Calculations with PBE in Quantum ESPRESSO are used to determine the biaxial strain in the (001) plane at which TiMo (Cmmm) attains a density of states near the Fermi level of 1.200 states/eV per atom, to within 0.004 states/eV per atom. Runs are possible at no settings other than -1, -0.5, 0, +0.5 and +1 %, so the question can be answered only to within the spacing of this set.

The search opens with a run at 0 %, which gives 1.209 states/eV per atom.

The value is above the target, and a single run leaves open which way to go. A further run is therefore made at +0.5 %, with the result 1.187 states/eV per atom.

Between 0 % and +0.5 % there is no further setting to try, and neither of them brings the result within the tolerance of the target. The closest approach is that of 0 %, which gives 1.209 states/eV per atom. If the result varied linearly between the two, it would reach 1.200 states/eV per atom at about +0.20 %.